This search looks for the biaxial strain in the (001) plane that brings the density of HfTi2TaSi4 (Pmmm) to 7.464 g/cm³ within 0.010 g/cm³, using CP2K with PBE. Only the following settings are available for runs: -1, 0, +1 and +2 %.

We start at +2 % and get 7.319 g/cm³. So far the value is too low, and stretching a crystal usually lowers its density. That points to 0 % as the next setting, and it gives 7.466 g/cm³. The result falls within the tolerance, which completes the search.